## Setting the volume per atom of Mo (bcc) by pressure

The aim is to find the pressure at which Mo (bcc) has a volume per atom of 15.631 Å³ to within 0.020 Å³, using PBE in VASP 6.6.1. We can carry out calculations at 0, 1.5, 3 and 6 GPa, and at no other settings.

A first calculation at 0 GPa yields 15.816 Å³. So far the result is too high, and pressure lowers the volume per atom. That points to 1.5 GPa, which gives 15.727 Å³.

Linearly, the target should lie near 3.1 GPa. The closest setting available is 3 GPa, and it gives 15.639 Å³. Close enough to 15.631 Å³, so the search is complete.

The full sequence of runs is set out below in the order in which they were made.

| pressure (GPa) | volume per atom (Å³) |
|---|---|
| 0 | 15.816 |
| 1.5 | 15.727 |
| 3 | 15.639 |